At which biaxial strain in the (11-20) plane does the minimum direct gap of LaLuO3 (P3m1) reach 4.841 eV, within 0.006 eV? This is determined by calculations with mBJ in VASP. The crystal structures had been relaxed beforehand with r2SCAN. Calculations can be carried out at -1.6, -0.8, 0, +0.8 and +1.6 % and at no other settings.

At 0 %, 4.916 eV is obtained. Result too high. A second setting, -0.8 %, is tested to fix the direction. It gives 4.944 eV. A straight line through the last two runs reaches the target at about +2.14 %. The nearest available setting, +1.6 %, gives 4.839 eV. This is within the tolerance, and the search ends.

The runs described above are tabulated below in order of execution.

| strain (%) | minimum direct gap (eV) |
|---|---|
| 0 | 4.916 |
| -0.8 | 4.944 |
| 1.6 | 4.839 |